This part of the data set looks for a crystal among 13 crystals of space group Cm whose band gap is 1.94 eV, to within 0.08 eV. Candidates are calculated one after the other with PBE in the unnamed code. The following table lists the candidates together with their mean nearest-neighbour distance, which earlier calculations had already provided.

```
candidate      mean nearest-neighbour distance (Å)
In2AsP                                       2.607
ScAl2GaB2N6                                  1.735
Ce2TaPO8                                     1.903
CdHgS2                                       2.574
ZnSnBi2O6                                    2.039
ScAl2GaIn2N6                                 1.985
Si2Ge4SnPb                                   2.500
AlGa2In2As2P3                                2.446
In5As2P3                                     2.601
Mn2PBr                                       2.396
Zn2SiSnO6                                    1.886
Ga5InP6                                      2.393
Ge2Sb2Te5                                    2.848
```

In earlier results for crystals of space group Cm, a smaller band gap mostly appears together with a larger mean nearest-neighbour distance, and the search used this relation to decide which candidates to calculate.

The first candidate is Mn2PBr, which gives 0.00 eV. Since the value lies below the target, the search moves to a smaller mean nearest-neighbour distance and takes ScAl2GaB2N6 (1.735 Å), which yields 2.75 eV. A linear estimate from the last two results suggests a mean nearest-neighbour distance of about 1.930 Å. Among the crystals not yet calculated, Ce2TaPO8 is the closest, at 1.903 Å, and its result is 0.00 eV. Drawing a straight line through the two most recent results places the target near a mean nearest-neighbour distance of 1.784 Å. The nearest remaining candidate is Zn2SiSnO6 (1.886 Å), which yields 1.90 eV. That result matches the target of 1.94 eV, so this crystal is the one that was sought.